We look for a band gap of 2.942 eV, within 0.300 eV, among 15 crystals of three elements. Each candidate gets its own PBE0@PBE calculation in GPAW 26.7.0. The crystal structures were relaxed beforehand with PBEsol. Each candidate's mean atomic mass is already available. The table shows it:

<table>
<tr><th>candidate</th><th>structure</th><th>mean atomic mass (u)</th></tr>
<tr><td>Cd2TeSe</td><td>P-4m2</td><td>107.85</td></tr>
<tr><td>AlInO3</td><td>C2/m</td><td>37.96</td></tr>
<tr><td>GeSn3O8</td><td>I-42m</td><td>46.40</td></tr>
<tr><td>SrCaF4</td><td>P4/mmm</td><td>33.95</td></tr>
<tr><td>AlIn3N4</td><td>Pmm2</td><td>53.43</td></tr>
<tr><td>Ca2BrCl3</td><td>P-6m2</td><td>44.40</td></tr>
<tr><td>ZnCdSe2</td><td>P3m1</td><td>83.93</td></tr>
<tr><td>WMoO6</td><td>P6/mmm</td><td>46.97</td></tr>
<tr><td>Al5BN6</td><td>R3</td><td>19.15</td></tr>
<tr><td>NaHSe</td><td>Pbcm</td><td>34.32</td></tr>
<tr><td>LaP3O9</td><td>C222_1</td><td>28.91</td></tr>
<tr><td>Y2Ge2O7</td><td>C2/m</td><td>39.55</td></tr>
<tr><td>Al5GaP6</td><td>Cm</td><td>32.54</td></tr>
<tr><td>Al2AsP</td><td>R3m</td><td>39.96</td></tr>
<tr><td>Na4SnO4</td><td>P-1</td><td>30.52</td></tr>
</table>

Among crystals of three elements, those with a higher mean atomic mass mostly have a smaller band gap. We use this trend to choose the next candidate.

First comes AlInO3. The calculated band gap is 5.080 eV. The result is above the target, so we pick a crystal with a higher mean atomic mass. This is AlIn3N4, with 53.43 u. It yields 1.867 eV. The last two results, joined by a straight line, suggest a mean atomic mass of about 48.25 u. Next is WMoO6, whose mean atomic mass of 46.97 u comes nearest. It gives 2.475 eV. By a linear estimate, the target corresponds to a mean atomic mass of about 42.01 u. Among those left, Al2AsP (39.96 u) is closest. The calculation gives 2.658 eV. Its result lies within the tolerance of the target value, 2.942 eV. This crystal is the one sought.